Search among crystals of space group P2_1/c for a target band gap

This section searches 11 crystals of space group P2_1/c for a band gap of 3.7 eV ± 0.1 eV. Calculations use HSE06 in VASP, one candidate at a time. Before the property calculations, each structure was relaxed with r2SCAN. Mean atomic mass of the candidates, known in advance:

```
candidate   mean atomic mass (u)
Ba2Bi2O5                   85.85
HfSnO4                     60.20
ScTaO4                     48.32
TaFeO4                     50.13
TaSN                       75.67
TiSe2                      68.60
RhSb2                     115.48
AgP2                       56.61
IrP2                       84.72
LuScAl2Se6                 74.77
Cd2SiGeO6                  42.15
```

For crystals of space group P2_1/c, earlier results indicate that the band gap is mostly smaller where the mean atomic mass is higher. Candidates are selected accordingly.

The search starts with TaFeO4, which gives 2.5 eV. Since the value is below the target, Cd2SiGeO6 is chosen for its lower mean atomic mass (42.15 u). Result: 3.7 eV. The result matches 3.7 eV, so this crystal is the one sought. The search ends after two runs.